We looked for the share of Se replaced by Te at which the mean nearest-neighbour distance of PdSe2 (Pa-3) comes to 2.6303 Å, give or take 0.0100 Å. All runs were done with PBEsol in the unnamed plane-wave code. The available runs cover 0, 25, 50, 87.5 and 100 %, and nothing in between or beyond.

The first run, at 100 %, gives 2.7140 Å. An extreme setting was tried first. The value there is too high. Only one direction is left open. Setting 50 % is run next. It yields 2.6243 Å. It is within the tolerance, so the search is done after two runs.